# Which of the crystals that contain scandium has the wanted band gap?

Which of 12 crystals that contain scandium has a band gap of 1.719 eV, within 0.100 eV? We calculate the band gap for one candidate at a time with PBEsol in Quantum ESPRESSO 7.5. The candidates and their known mean atomic mass are as follows.

```
candidate,structure,mean atomic mass (u)
RbK2ScCl6,Fm-3m,42.13
YSc3B4O12,R32,22.95
La2ScAlS6,P4/mmm,54.21
Sc2Al2In3N7,R3m,41.88
YSc3Ga3In2N9,P31m,43.81
MgSc2O4,I4/mmm,25.46
MgSc3C,Pm-3m,34.24
Sc2Si3N4O3,P-42_1m,23.18
ScAl2GaN4,R3m,28.08
ScPtSb,half-Heusler,120.60
K3ScCl6,Fm-3m,37.50
YSc3B2N6,Cm,27.45
```

Earlier work on crystals that contain scandium suggests a helpful rule for them: where the mean atomic mass is higher, the band gap is mostly smaller. This guides the choice.

We begin with K3ScCl6, whose band gap comes out as 4.087 eV. Since the result is above the target, the next candidate should have a higher mean atomic mass. We pick La2ScAlS6 (54.21 u), which gives 0.911 eV. A linear estimate through the two most recent results gives a mean atomic mass of about 49.96 u. Of the candidates still available, YSc3Ga3In2N9 lies nearest at 43.81 u, and its result is 1.811 eV. That settles it: this is the crystal the search set out to find.